# Search among crystals that contain silver for a prescribed maximum zone-centre phonon frequency without LO shift

Among 12 crystals that contain silver, one with a maximum zone-centre phonon frequency without LO shift of 545 cm⁻¹, within 10 cm⁻¹, is sought. The maximum zone-centre phonon frequency without LO shift is calculated for one candidate at a time at the PBE+D3(BJ) level with the unnamed plane-wave code. Values of the mean nearest-neighbour distance from earlier calculations are given below for all candidates.

```
candidate,mean nearest-neighbour distance (Å)
AgBiO2 (R-3m),2.144
YAgI2F2 (R3m),2.505
Ga2Ag2Se3S (P3m1),2.500
Ga2Ag2TeSe3 (P3m1),2.500
AgSbBr4 (P3m1),2.770
Li3AgAuCl5 (Imm2),2.510
AgBiAsI (R3m),2.879
AgBiPI (R3m),2.814
AgRu3 (Cu3Au type),2.724
Li3AgAuBr5 (Imm2),2.704
AgSbCl4 (P3m1),2.628
AgSbI4 (P3m1),3.048
```

The choice of candidates is guided by earlier results for crystals that contain silver, in which those with a larger mean nearest-neighbour distance mostly show a lower maximum zone-centre phonon frequency without LO shift.

AgSbCl4 is calculated first and gives 318 cm⁻¹. The result lies below the target, and the next candidate is therefore AgBiO2, whose mean nearest-neighbour distance is smaller at 2.144 Å. A value of 539 cm⁻¹ is obtained. The target of 545 cm⁻¹ is thus met by this crystal, and no further candidates were examined.